# Matching a wanted maximum gap near the Fermi level among nitrogen-doped crystals

The question is which of 12 nitrogen-doped crystals has a maximum gap near the Fermi level of 1.222 eV, within 0.100 eV. The maximum gap near the Fermi level is calculated with PBEsol in Quantum ESPRESSO, for one candidate at a time. For each candidate, the change in volume per atom is already known from earlier calculations. The following table gives these values.

```json
[
  {"candidate": "BaSrTi2O6", "crystal structure": "I4mm", "defect": "N-doped, cell of 40 atoms", "change in volume (%)": 0.22},
  {"candidate": "HfSi4C5", "crystal structure": "I-4", "defect": "N-doped, cell of 40 atoms", "change in volume (%)": -0.56},
  {"candidate": "Sr2ZrTiO6", "crystal structure": "I4/m", "defect": "N-doped, cell of 40 atoms", "change in volume (%)": 0.53},
  {"candidate": "CsHSO4", "crystal structure": "P2_1/c", "defect": "N-doped, cell of 28 atoms", "change in volume (%)": 1.53},
  {"candidate": "ScZnGaO4", "crystal structure": "R3m", "defect": "N-doped, cell of 28 atoms", "change in volume (%)": 0.48},
  {"candidate": "Ba2SiO4", "crystal structure": "Pnma", "defect": "N-doped, cell of 28 atoms", "change in volume (%)": 0.65},
  {"candidate": "MgZnGeO4", "crystal structure": "Imma", "defect": "N-doped, cell of 28 atoms", "change in volume (%)": 0.34},
  {"candidate": "LiCrO2", "crystal structure": "R-3m", "defect": "N-doped, cell of 28 atoms", "change in volume (%)": -0.11},
  {"candidate": "ZnO", "crystal structure": "wurtzite", "defect": "N-doped, cell of 36 atoms", "change in volume (%)": -0.06},
  {"candidate": "MgZn2O3", "crystal structure": "P3m1", "defect": "N-doped, cell of 24 atoms", "change in volume (%)": 0.73},
  {"candidate": "Ga3PO7", "crystal structure": "R3m", "defect": "N-doped, cell of 33 atoms", "change in volume (%)": 0.68},
  {"candidate": "Ba3Sr3P4O16", "crystal structure": "C2/m", "defect": "N-doped, cell of 26 atoms", "change in volume (%)": 1.22}
]
```

Earlier results for nitrogen-doped crystals show that those with a larger change in volume per atom mostly have a larger maximum gap near the Fermi level. This guides the choice.

First, N-doped ZnO is calculated. The result is 0.557 eV. This is too low. So the next candidate should have a larger change in volume per atom. It is N-doped BaSrTi2O6, with a change in volume per atom of 0.22 %. It gives 1.198 eV. So this crystal meets the target of 1.222 eV. The search stops.